Using PBEsol in VASP, I calculate the formation energy of 11 crystals that contain cobalt one by one until one comes to -0.549 eV/atom, within 0.030 eV/atom.

For each candidate, the mean nearest-neighbour distance is known from earlier work, and I collect the values in the following table.

| candidate | mean nearest-neighbour distance (Å) |
|---|---|
| HfCo2 (cubic Laves) | 2.527 |
| AlCo2Ag3 (P2/m) | 2.558 |
| Fe6CoPd (Amm2) | 2.445 |
| La2FeCoO6 (C2/m) | 2.012 |
| Mn2Co3Ni3 (Pmm2) | 2.424 |
| CaLi9Co2 (P6/mmm) | 2.624 |
| Ti3Al4Co3Cu2 (C222) | 2.508 |
| CoNi7Si3Ge (Pm) | 2.306 |
| Al5CoAg (Cm) | 2.540 |
| Co2NiIrGe4 (P4/mmm) | 2.515 |
| FeCo2 (CdI2 type) | 2.444 |

For crystals that contain cobalt, a larger mean nearest-neighbour distance has mostly gone with a higher formation energy in earlier results, and this guides my choice.

I start with Mn2Co3Ni3. The calculation gives -0.003 eV/atom. Too high. The next candidate should have a smaller mean nearest-neighbour distance, so I pick CoNi7Si3Ge (2.306 Å), which gives -0.558 eV/atom. This is the crystal I was looking for, so the search ends after two runs.